Among 12 crystals that contain nitrogen, we want one with a density of 6.7 g/cm³, accepting a deviation of up to 0.3 g/cm³. The candidates are run one by one with PBE in VASP.

To guide the choice, the table gives the mean atomic mass of every candidate, which we already have.

| candidate | mean atomic mass (u) |
|---|---|
| RuWN2 (P4/mmm) | 78 |
| Al2GaN3 (Cm) | 28 |
| Ga5As2PN2 (Cm) | 56 |
| Ti2WN3 (Immm) | 54 |
| MgHfN2 (I-42d) | 58 |
| Mn6Ni2CN (P4/mmm) | 47 |
| CaMnN2 (P6_3/mmc) | 31 |
| AlIn2BN4 (I-42m) | 40 |
| Ga8P7N (Fm-3m) | 49 |
| RuWN2 (P6_3/mmc) | 78 |
| ZrHf2Ti2N5 (R-3m) | 61 |
| Ti3AlN4 (C2/m) | 28 |

We let earlier results guide the search. For crystals that contain nitrogen, those with a higher mean atomic mass have mostly shown a higher density.

The search begins with Ga5As2PN2, with a density of 5.2 g/cm³. Since the value is too low, we picked ZrHf2Ti2N5, which has a higher mean atomic mass of 61 u. The result is 9.3 g/cm³. Drawing a straight line through the last two results, we expect the target at a mean atomic mass of roughly 58 u. MgHfN2, with 58 u, is the nearest remaining candidate and gives 6.7 g/cm³. With this value inside the tolerance, the search is complete and this crystal is the answer.